## Searching films with (0001) faces for a target ionisation energy

Which of 8 films with (0001) faces has an ionisation energy of 7.20 eV, within 0.10 eV? The ionisation energy is calculated with PBE+D3(BJ) in CP2K 2026.2, one candidate at a time. The table below lists the band gap of each candidate, taken from earlier calculations.

```
candidate     crystal structure    film  band gap (eV)
In2O3(0001)                R-3c   4.9 Å          1.120
SnO2(0001)               P3_121  10.4 Å          1.539
GeO2(0001)               P3_221   5.7 Å          1.943
AlGaO3(0001)                R-3   8.8 Å          3.526
SiO2(0001)               P3_221   9.1 Å          3.936
Si3N4(0001)              P6_3/m   5.9 Å          2.534
Te(0001)                 P3_121  11.9 Å          0.266
Ge3N4(0001)              P6_3/m   7.8 Å          0.660
```

Within films with (0001) faces, the ionisation energy has mostly been higher where the band gap is larger, according to earlier results. This rule, limited to films with (0001) faces, steers the choice of candidates.

The first calculation, for Ge3N4(0001), gives an ionisation energy of 6.01 eV.

The value is too low. A larger band gap should help, so SnO2(0001) (1.539 eV) is next. Its result is 7.21 eV.

This crystal is the one that was looked for, so the search ends here.